### Picking one of the antimony-doped crystals by its substitution energy

The search covers 15 antimony-doped crystals, looking for a substitution energy of 5.2 eV within 0.2 eV. I calculated the substitution energy for one candidate at a time, with PET-OMat-S in UPET.

Earlier calculations give the change in volume per atom for every candidate, listed here:

| candidate | crystal structure | defect | change in volume (%) |
|---|---|---|---|
| ZrHfS4 | P2_1/m | Sb-doped, cell of 24 atoms | 1.844 |
| BeF2 | P6_222 | Sb-doped, cell of 27 atoms | 4.139 |
| SrTe | rock salt | Sb-doped, cell of 32 atoms | −0.070 |
| MgAlGaO4 | Imma | Sb-doped, cell of 28 atoms | 5.105 |
| Si3Ge3N8 | R-3m | Sb-doped, cell of 28 atoms | 4.093 |
| TaNbC2 | P-6m2 | Sb-doped, cell of 36 atoms | 1.274 |
| Hf2MoSiC4 | P3m1 | Sb-doped, cell of 32 atoms | 0.645 |
| SnC7 | P-43m | Sb-doped, cell of 32 atoms | 0.037 |
| Si4GeC3 | Amm2 | Sb-doped, cell of 32 atoms | 2.021 |
| SiGe2Pb | R3m | Sb-doped, cell of 28 atoms | 2.198 |
| MnCd3Te4 | Pmm2 | Sb-doped, cell of 32 atoms | −0.344 |
| VWN2 | Pmm2 | Sb-doped, cell of 32 atoms | 2.527 |
| Si2GeSn | Pmm2 | Sb-doped, cell of 24 atoms | 2.663 |
| Mg4TeS3 | Pm | Sb-doped, cell of 32 atoms | −0.011 |
| Li2MgBi | P4/mmm | Sb-doped, cell of 32 atoms | −0.895 |

Among antimony-doped crystals, a larger change in volume per atom has mostly gone with a higher substitution energy in earlier results. I used that to guide the choice.

Starting with Sb-doped SnC7, the calculated substitution energy is 0.1 eV.

Too low, so the next choice is a crystal whose change in volume per atom is larger. That is Sb-doped BeF2, at 4.139 %, and it comes out at 5.3 eV.

This is close enough to the target of 5.2 eV, so the search ends here, after two runs.